Screening silver-doped crystals for a specified substitution energy

Among 14 silver-doped crystals, a crystal is sought with a substitution energy of 10.322 eV, within a tolerance of 0.300 eV. The substitution energy of each candidate is calculated in turn with MACE-MPA-0, using MACE.

The candidates, together with their distances to the site's neighbours from earlier calculations, are listed below.

```
candidate,crystal structure,defect,mean distance to neighbours (Å)
Ba2LaTaCu2O8,P4/mmm,"Ag-doped, cell of 28 atoms",2.176
MgZn3Cd2O6,P3m1,"Ag-doped, cell of 36 atoms",2.282
Mg3ZnO4,Pm-3m,"Ag-doped, cell of 32 atoms",2.286
Cu5Au2Pd,P4/mmm,"Ag-doped, cell of 32 atoms",2.723
Zn2GaCuS4,I-42m,"Ag-doped, cell of 32 atoms",2.492
MgS,P6_3mc,"Ag-doped, cell of 32 atoms",2.562
Au,hcp,"Ag-doped, cell of 36 atoms",2.942
Si3GeO8,Cmmm,"Ag-doped, cell of 24 atoms",2.021
Ti2PdPt9,P4/mmm,"Ag-doped, cell of 24 atoms",2.826
Pd2Si,antifluorite,"Ag-doped, cell of 24 atoms",2.556
CdSiAs2,I-42d,"Ag-doped, cell of 32 atoms",2.594
SrLi4S2Br2,P4/mmm,"Ag-doped, cell of 36 atoms",2.399
Cu3Pd,Cu3Au type,"Ag-doped, cell of 32 atoms",2.661
CaMgF4,P4/mmm,"Ag-doped, cell of 24 atoms",2.377
```

Among silver-doped crystals, a larger distance to the site's neighbours has in earlier results mostly gone together with a lower substitution energy. The search draws on this tendency.

Ag-doped Pd2Si is calculated first and gives 1.552 eV. Since the value falls short of the target, the next candidate should have a smaller distance to the site's neighbours. The choice falls on Ag-doped Si3GeO8 (2.021 Å), which gives 10.242 eV. This crystal is therefore the one sought, and the search ends.